Which strain along [001] under uniaxial stress gives Ga4Hg11P4Cl16 (C2/m) a uniaxial stress of 0.4 GPa, within 0.1 GPa? Runs with LDA in the unnamed plane-wave code settle it. The available settings are -2, -1, +1 and +2 %, and no others can be run.

Starting at +1 % gives 0.2 GPa.
+2 % comes next, because more stretching needs more tensile stress and the value so far is too low. It gives 0.5 GPa.
This meets the target of 0.4 GPa within the tolerance, and the search ends after two runs.
An interpolation between the runs gives about +1.67 % for exactly 0.4 GPa.